Task: find the strain along [100] under uniaxial stress at which the volume per atom of Cd3TeSe2 (Cmc2_1) reached 29.289 Å³, within 0.020 Å³. Calculations were run with bond-order in LAMMPS 22 Jul 2025. Settings available for the runs: -3.6, -2.4, -1.2 and 0 %. Nothing in between could be run.

Run 1 was made at 0 % and gave 29.572 Å³.

So far the result was too high. It is known that stretching a crystal usually gives it more volume. On that basis −1.2 % was chosen next. It gave 29.438 Å³.

Fitting a straight line to the last two runs gave about −2.5 %. The closest setting on hand, −2.4 %, was run next and gave 29.285 Å³.

This result was close enough to the target of 29.289 Å³, within the tolerance, and the search was finished.